**Screening of crystals of two elements for longitudinal speed of sound**

Which of 11 crystals of two elements has a longitudinal speed of sound of 6.476 km/s, within 0.060 km/s? The longitudinal speed of sound is calculated for one candidate at a time with MEAM in LAMMPS.

Each candidate's mean atomic mass, known in advance, is given below.

| candidate | structure | mean atomic mass (u) |
|---|---|---|
| CoCu3 | Cmcm | 62.4 |
| Cu2Pd5 | C2/m | 94.2 |
| Co3Pd2 | C2/m | 77.9 |
| TiNi | CsCl type | 53.3 |
| MgAl7 | P-6m2 | 26.6 |
| CoNi4 | C2/m | 58.7 |
| Co3Ni2 | C2/m | 58.8 |
| AlN | rock salt | 20.5 |
| NiCu6 | C2/m | 62.9 |
| Mg5Al3 | Amm2 | 25.3 |
| MgAl | WC type | 25.6 |

Candidates are selected according to a trend among crystals of two elements: earlier results show that a higher mean atomic mass mostly goes with a lower longitudinal speed of sound.

The first candidate, TiNi, gives a longitudinal speed of sound of 5.676 km/s.

To raise the result, MgAl7, with a lower mean atomic mass of 26.6 u, is calculated next: 6.452 km/s.

This crystal meets the criterion, and the search concludes after two runs.